Among 16 crystals that contain hafnium, a crystal with a degree of spin polarisation near the Fermi level of 98 %, within 4 %, is sought. Calculations with PBEsol in GPAW 26.7.0 are carried out for one candidate after another. The following table gives the known mean atomic mass of each candidate.

\begin{tabular}{lrr}
\hline
candidate & structure & mean atomic mass (u) \\
\hline
BaHfTi2O6 & R32 & 50.8 \\
Ca2HfMnBi4 & P-4m2 & 143.7 \\
HfVS4 & P-4m2 & 59.6 \\
HfRuPb2O6 & C2/m & 79.0 \\
HfMnSi2 & Pmn2\_1 & 72.4 \\
HfTiFe4 & F-43m & 75.0 \\
HfV & CsCl type & 114.7 \\
SrCaHfRuO6 & I-4 & 50.3 \\
HfRuSn2O6 & Fm-3m & 61.3 \\
KLaHfFeO6 & F-43m & 50.8 \\
HfVS4 & R-3m & 59.6 \\
HfMn & CsCl type & 116.7 \\
Hf2CoPt3Si4 & C222 & 111.3 \\
Hf2VNi & P4/mmm & 116.7 \\
HfCr & WC type & 115.2 \\
ScHfFe4 & F-43m & 74.5 \\
\hline
\end{tabular}

Among crystals that contain hafnium, a higher mean atomic mass has mostly been found together with a lower degree of spin polarisation near the Fermi level in earlier results, and the selection was guided accordingly.

First, HfRuPb2O6 is calculated, giving a degree of spin polarisation near the Fermi level of 87 %. A crystal with a lower mean atomic mass is required, as the last value is too low. HfMnSi2, whose mean atomic mass is 72.4 u, yields 51 %. With HfMnSi2, the search moves away from the target, contrary to the rule of thumb. The mean atomic mass is therefore not decisive on its own. The search is continued. A crystal with a lower mean atomic mass is required, as the last value is too low. SrCaHfRuO6, whose mean atomic mass is 50.3 u, yields 96 %. The target of 98 % is matched within the tolerance by this crystal, and the search was closed after three runs.